### Finding the strain along [100] under uniaxial stress that gives Rb2PtS2 (Immm) a chosen minimum direct gap

Using GPAW 26.7.0 with r2SCAN, we search for the strain along [100] under uniaxial stress at which Rb2PtS2 (Immm) reaches a minimum direct gap of 2.142 eV, within 0.002 eV. These calculations start from structures that had been relaxed with PBE, not with the method used for the values themselves. Calculations are available only at the following settings: -3.6, -2.4, -1.2 and 0 %.

At 0 %, the first calculation gives 2.049 eV. Since the first run already sat at one end of the range of settings and its value was too low, the remaining candidates all lie on one side of it. Of these, -1.2 % comes next, and it gives 2.129 eV. The change was in the right direction but not large enough. So we move further, to -2.4 %, which gives 2.142 eV. This is within the tolerance of the target, so the search ends here.